## Setting biaxial strain in the (10-10) plane to reach a chosen density in Li2AlGa2As (P3m1)

This brief records a search for the biaxial strain in the (10-10) plane that brings the density of Li2AlGa2As (P3m1) to 3.94 g/cm³, to within 0.01 g/cm³, using PBEsol as implemented in GPAW. The admissible settings are limited to -1.5, 0, +1.5 and +3 %.

Starting at +3 %, the value obtained is 3.80 g/cm³. At this stage the result is too low. It is known that stretching a crystal usually lowers its density. The search therefore moves to 0 %, where the value is 3.94 g/cm³. The target is thereby reached within the tolerance, which ends the search after a total of two runs.